We determine the pressure at which the minimum direct gap of GaCuO2 (R-3m) reaches 1.89 eV to within 0.01 eV, using PBEsol calculations performed with the unnamed plane-wave code. In the present work, only the settings 0, 2.5, 5, 7.5 and 10 GPa were accessible to calculation.

A first calculation is made at 5 GPa, giving 1.81 eV. Because the value is too low and one run alone does not reveal which way to proceed, a second calculation at 7.5 GPa is carried out. It returns 1.88 eV. The value thus meets the target of 1.89 eV within the stated tolerance, and the search ends here after two runs.